The question is which of 14 crystals that contain indium has a mean nearest-neighbour distance of 2.122 Å, within 0.040 Å. The mean nearest-neighbour distance is calculated with CHGNet 0.3.0 in the chgnet package, one candidate at a time.

Each candidate has a known mean atomic mass. These values are listed here.

```
candidate   structure  mean atomic mass (u)
LiInSe2        Pna2_1                  69.9
InRh        CsCl type                 108.9
MnIn2F4        I4/mmm                  51.5
Sr2VInO6        Fm-3m                  43.7
Ga2InAu2     P6_3/mmc                 129.6
Ga3InCu4O8      P-3m1                  44.1
AlGaIn2As4       Pmm2                  78.3
TaNbIn2O8          P2                  52.6
InAs             Pa-3                  94.9
AlIn2Cu3O6       C2/m                  45.3
VInAg2O5         P4mm                  51.3
ErIn5Rh        P4/mmm                 120.6
YZnIn            Imma                  89.7
InBO3            R-3c                  34.7
```

The choice of candidate relies on earlier results for crystals that contain indium. In those results, the mean nearest-neighbour distance is mostly larger where the mean atomic mass is higher. For InRh, the first candidate, the mean nearest-neighbour distance is 2.811 Å. The result is above the target. The next candidate should have a lower mean atomic mass. That is MnIn2F4, at 51.5 u, which gives 2.209 Å. A linear estimate from the last two results points to a mean atomic mass near 43.2 u. The closest remaining candidate is Sr2VInO6 (43.7 u). Its result is 2.113 Å. The result is within the tolerance of the target. This crystal is the answer, found after three runs.